The question here is at which pressure the lattice parameter a of CsAu (CsCl type) reaches 3.9156 Å, within 0.0200 Å. We answer it with PBEsol calculations in Quantum ESPRESSO. Runs can be done at 0, 2, 4 and 8 GPa, but not at any setting in between or beyond.

A first calculation at 2 GPa yields 4.0141 Å. The current result is too high. Given that pressure usually shortens the lattice parameters, the setting 8 GPa is the sensible next step, and it yields 3.8090 Å.

A linear estimate from the last two runs points to about 4.9 GPa. We use 4 GPa, the nearest setting we can run, and obtain 3.9266 Å. That falls close enough to 3.9156 Å, and the search is done.